Search for the pressure that gives TiAlSb2O6 (Pmm2) the wanted lattice parameter c

For TiAlSb2O6 (Pmm2), the pressure was sought at which the calculated lattice parameter c equals 4.38 Å within 0.02 Å. All runs used PBEsol in VASP 6.6.1. At 0, 2.5, 5 and 7.5 GPa, and at no other setting, runs could be performed.

The first run, at 0 GPa, gives 4.48 Å. So far the result is too high, and pressure usually shortens the lattice parameters. The search therefore moves to 2.5 GPa, where the value is 4.39 Å. That is close enough to 4.38 Å, and the search concludes after two runs.